Density of states near the Fermi level of NbWSe3S (single layer) as a function of biaxial strain in its plane

The question addressed here is at which biaxial strain in its plane the density of states near the Fermi level of NbWSe3S (single layer) comes to 0.600 states/eV per atom, allowing a deviation of 0.009 states/eV per atom. Calculations with PBEsol, run in VASP, are used to answer it. Because runs are possible only at 0, +0.8, +1.6 and +3.2 %, any setting outside this list lies beyond what the data set can address.

The search begins at 0 %, where the result is 0.660 states/eV per atom. The search began at one end of the settings, where the result turned out too high. Only one direction was left open after that, and the following run, at +0.8 %, gave 0.617 states/eV per atom.

That step moved toward the target without reaching it. Going further in the same direction, the run at +1.6 % gives 0.574 states/eV per atom. Although the target of 0.600 states/eV per atom lies between the results of +0.8 % and +1.6 %, which are neighbours among the available settings, neither result is within the tolerance, so no setting was found. Of the two, +0.8 % is closer, at 0.617 states/eV per atom, and a straight line through both results reaches the target near +1.12 %.